## Selecting a crystal by its ionisation energy from among films with (11-20) faces

We search 9 films with (11-20) faces for one whose ionisation energy equals 4.6 eV within 0.1 eV. Each candidate requires a calculation with PBE, carried out in GPAW. The following table gives the band gap of the candidates, as obtained in earlier calculations.

| candidate | crystal structure | film | band gap (eV) |
|---|---|---|---|
| NaInF4(11-20) | R-3m | 7.8 Å | 4.1 |
| NaYS2(11-20) | R-3m | 6.0 Å | 1.7 |
| CsGeBr3(11-20) | R3m | 4.0 Å | 2.9 |
| GeSn2C(11-20) | R3m | 6.0 Å | 0.2 |
| TiSiC2(11-20) | P3m1 | 9.7 Å | 0.9 |
| MgZnSeS(11-20) | P3m1 | 4.0 Å | 3.1 |
| InCuO2(11-20) | P6_3/mmc | 5.0 Å | 0.3 |
| MgPbSeS(11-20) | R3m | 8.1 Å | 1.9 |
| GeSn3(11-20) | P3m1 | 4.5 Å, H-capped | 2.2 |

The choice is guided by earlier results for films with (11-20) faces, which show that those with a larger band gap mostly have a higher ionisation energy.

1. Starting with NaInF4(11-20), the ionisation energy is found to be 8.1 eV.
2. This is too high, so a crystal with a smaller band gap is chosen next: InCuO2(11-20), with a band gap of 0.3 eV. It gives 4.7 eV.

With this value the target of 4.6 eV is met within the tolerance, and this crystal is taken as the one sought.